### The minimum direct gap across crystals with the cubic perovskite structure that contain oxygen: looking for a given value

The goal is to find which of 10 crystals with the cubic perovskite structure that contain oxygen has a minimum direct gap of 4.35 eV, within 0.07 eV. The minimum direct gap is calculated with LAK in VASP 6.6.1, one candidate at a time.

Earlier calculations give the formation energy for every candidate. We collect them in the following table.

```json
[
  {"candidate": "SrZrO3", "formation energy (eV/atom)": -3.61},
  {"candidate": "SrHfO3", "formation energy (eV/atom)": -3.74},
  {"candidate": "CaZrO3", "formation energy (eV/atom)": -3.46},
  {"candidate": "KTaO3", "formation energy (eV/atom)": -3.04},
  {"candidate": "HfPbO3", "formation energy (eV/atom)": -2.92},
  {"candidate": "BaZrO3", "formation energy (eV/atom)": -3.67},
  {"candidate": "PbTiO3", "formation energy (eV/atom)": -2.65},
  {"candidate": "CaHfO3", "formation energy (eV/atom)": -3.59},
  {"candidate": "SnPbO3", "formation energy (eV/atom)": -1.73},
  {"candidate": "PbZrO3", "formation energy (eV/atom)": -2.81}
]
```

The choice of candidate follows earlier results. For crystals with the cubic perovskite structure that contain oxygen, the minimum direct gap mostly falls as the formation energy rises.

I started with SrHfO3. The calculation gives 4.90 eV. This result is too high. So the next candidate should have a higher formation energy. I chose CaZrO3, with a formation energy of −3.46 eV/atom. It gives 4.38 eV. This crystal meets the target. No further candidates need to be checked.